## Finding the share of Se replaced by S that gives Sn3PbSe4 (Pm-3m) the wanted lattice parameter a

At which share of Se replaced by S does the lattice parameter a of Sn3PbSe4 (Pm-3m) reach 5.87 Å, within 0.01 Å? I ran PBEsol calculations in the unnamed code to find out. The settings we could run are 0, 25, 50, 75 and 100 %. Nothing in between was computed.

Starting at 25 % gives 5.94 Å. That's too high, and one run doesn't show which way to go, so the next is at 75 %. It gives 5.84 Å. Drawing a straight line through the last two results puts the target near 60 %. I ran the nearest setting, 50 %, and got 5.89 Å. Between 50 % and 75 % there is no other setting, and the target of 5.87 Å sits between their results. Neither is within the tolerance. The nearer one is 50 %, giving 5.89 Å. Drawing a straight line between the two gives about 60 % for the target.